**A search through crystals of space group P4_2/mnm for a wanted band gap**

To find the crystal among 10 crystals of space group P4_2/mnm whose band gap is 6.545 eV, within 0.200 eV, the candidates were calculated one by one with SIESTA at the vdW-DF-cx level.

The following table summarises the mean nearest-neighbour distance of each candidate as known from earlier calculations.

<table>
<tr><th>candidate</th><th>mean nearest-neighbour distance (Å)</th></tr>
<tr><td>TiO2</td><td>1.950</td></tr>
<tr><td>Ga3Ru</td><td>2.461</td></tr>
<tr><td>ZnO</td><td>1.954</td></tr>
<tr><td>SiO2</td><td>1.781</td></tr>
<tr><td>Ga3Fe</td><td>2.370</td></tr>
<tr><td>Ga3Os</td><td>2.469</td></tr>
<tr><td>N</td><td>1.135</td></tr>
<tr><td>CrO2</td><td>1.886</td></tr>
<tr><td>GeO2</td><td>1.910</td></tr>
<tr><td>HfO2</td><td>2.084</td></tr>
</table>

Previous results for crystals of space group P4_2/mnm reveal a tendency for a larger mean nearest-neighbour distance to accompany a smaller band gap, and the candidates were chosen with this in mind.

The first candidate is GeO2, whose band gap comes out as 0.831 eV. The value is below the target, so the search moves to a candidate with a smaller mean nearest-neighbour distance. This is SiO2, whose mean nearest-neighbour distance is 1.781 Å, and it gives 5.029 eV. This is too low, so the next candidate should have a smaller mean nearest-neighbour distance: N, with a mean nearest-neighbour distance of 1.135 Å, which gives 6.553 eV. This is close enough to the target of 6.545 eV, so this crystal is the one that was sought, found after three runs.